# Setting the lattice parameter a of ZrNi2Si2 (I4/mmm) by pressure

The goal is the pressure at which ZrNi2Si2 (I4/mmm) has a lattice parameter a of 3.7152 Å, to within 0.0030 Å. Each run uses PBEsol in VASP. Calculations can be done for 0, 2.5, 5 and 7.5 GPa and for no other setting.

We start at 0 GPa and get 3.7324 Å. So far the result is too high. We know that pressure usually shortens the lattice parameters. That points to 2.5 GPa, which gives 3.7136 Å.

This is within the tolerance. The search ends. By interpolation, the exact target of 3.7152 Å lies at about 2.29 GPa.